PBEsol calculations in VASP are run one candidate at a time to find which of 14 silicon-doped crystals has a maximum gap near the Fermi level of 2.3 eV, within 0.1 eV. From earlier calculations, the distance to the site's neighbours is known for every candidate:

| candidate | crystal structure | defect | mean distance to neighbours (Å) |
|---|---|---|---|
| Al4SbP3 | P-43m | Si-doped, cell of 32 atoms | 2.39 |
| MgAl2O4 | R3m | Si-doped, cell of 28 atoms | 1.93 |
| ZrHf3O8 | Amm2 | Si-doped, cell of 24 atoms | 1.70 |
| Al3Ga2As5 | R3m | Si-doped, cell of 30 atoms | 2.40 |
| Al2Ga2As3P | Pm | Si-doped, cell of 32 atoms | 2.36 |
| GaAlN2 | P3m1 | Si-doped, cell of 36 atoms | 1.78 |
| Zn2GaCuS4 | I-42m | Si-doped, cell of 32 atoms | 2.29 |
| Al4SbAsP2 | Pmm2 | Si-doped, cell of 32 atoms | 2.40 |
| Sc2AlIn3N6 | Pm | Si-doped, cell of 24 atoms | 2.17 |
| AlGa2Sb2As | Imm2 | Si-doped, cell of 30 atoms | 2.55 |
| AlInAg2Se4 | I-4 | Si-doped, cell of 32 atoms | 2.36 |
| AlInP2 | R3m | Si-doped, cell of 28 atoms | 2.31 |
| GaAs | zinc blende | Si-doped, cell of 32 atoms | 2.41 |
| P3N5 | Imm2 | Si-doped, cell of 32 atoms | 1.70 |

Earlier results for silicon-doped crystals show that those with a larger distance to the site's neighbours mostly have a smaller maximum gap near the Fermi level, and this guides the choice. For the first candidate, Si-doped Sc2AlIn3N6, the result is 1.8 eV. Si-doped MgAl2O4 follows, as its distance to the site's neighbours of 1.93 Å is smaller and the last result was too low. The result is 1.9 eV. Too low. Next comes Si-doped GaAlN2, whose distance to the site's neighbours is smaller at 1.78 Å, and it gives 2.9 eV. Across three runs, the search did not find the wanted crystal. Going by the results and the guiding rule, its distance to the site's neighbours ought to be between 1.78 Å and 1.93 Å. None of the untried candidates is in that range. The closest result came from Si-doped MgAl2O4, at 1.9 eV.